Aim: find which of 11 crystals with the zinc-blende structure reaches a band gap of 2.04 eV, give or take 0.20 eV. Method G0W0@LDA, program ABINIT 10.8.3, one crystal at a time. Before these calculations I had relaxed all crystal structures with PBE.

I already have the mean atomic mass for each of them:

```json
[
  {"candidate": "MgS", "mean atomic mass (u)": 28.18},
  {"candidate": "GaN", "mean atomic mass (u)": 41.87},
  {"candidate": "BP", "mean atomic mass (u)": 20.89},
  {"candidate": "PbTe", "mean atomic mass (u)": 167.40},
  {"candidate": "AlN", "mean atomic mass (u)": 20.49},
  {"candidate": "BN", "mean atomic mass (u)": 12.41},
  {"candidate": "ZnS", "mean atomic mass (u)": 48.72},
  {"candidate": "SiGe", "mean atomic mass (u)": 50.36},
  {"candidate": "ZnO", "mean atomic mass (u)": 40.69},
  {"candidate": "ZnTe", "mean atomic mass (u)": 96.49},
  {"candidate": "SiC", "mean atomic mass (u)": 20.05}
]
```

Earlier results for crystals with the zinc-blende structure show that those with a higher mean atomic mass mostly have a smaller band gap. I use this to choose the next candidate.

I begin with AlN and get 4.85 eV.

Above target, so I go to ZnTe, with a higher mean atomic mass of 96.49 u, and get 1.74 eV.

Too low. I switch to a lower mean atomic mass, choosing SiGe at 50.36 u: 1.03 eV.

Against the rule of thumb, SiGe takes me further from the target. The mean atomic mass alone does not decide it, and I go on. Since the value is too low, I pick BP, whose mean atomic mass is lower at 20.89 u. Result: 2.07 eV.

It matches 2.04 eV within the tolerance, so this is the crystal I wanted.